The aim is to find which of 11 crystals that contain scandium has a mean nearest-neighbour distance of 1.95 Å, within 0.03 Å. The mean nearest-neighbour distance is calculated with PET-OMat-S in UPET, one candidate at a time. The mean atomic mass of each candidate is already known:

```
candidate            mean atomic mass (u)
ScZr2Al (Heusler)                      64
ScNb3 (P2/m)                           81
ScTaPd2Ge2 (R3m)                       97
ScTl3C3 (P6_3/mmc)                     99
Sc2Al6Ga3InP12 (P1)                    39
Y2ScAlN4 (R3m)                         38
Y6ScInN8 (P2/m)                        50
Y2Sc2InN5 (Cm)                         45
ScHfCu2 (P4/mmm)                       88
LaScAlN3 (I4mm)                        42
ScAlGa2N4 (P-4m2)                      33
```

In crystals that contain scandium, earlier results link a higher mean atomic mass mostly to a larger mean nearest-neighbour distance. This trend guides which candidate comes next. The first candidate is ScTl3C3, with a mean nearest-neighbour distance of 2.36 Å. Since the value exceeds the target, ScZr2Al follows, with a lower mean atomic mass (64 u) and a result of 3.01 Å. The result for ScZr2Al runs against the rule of thumb and away from the target, showing that more than the mean atomic mass counts. The search goes on. To lower the result, ScAlGa2N4 is chosen for its lower mean atomic mass of 33 u. It gives 1.97 Å. With the target of 1.95 Å met within tolerance, this crystal ends the search. In total, three runs were made.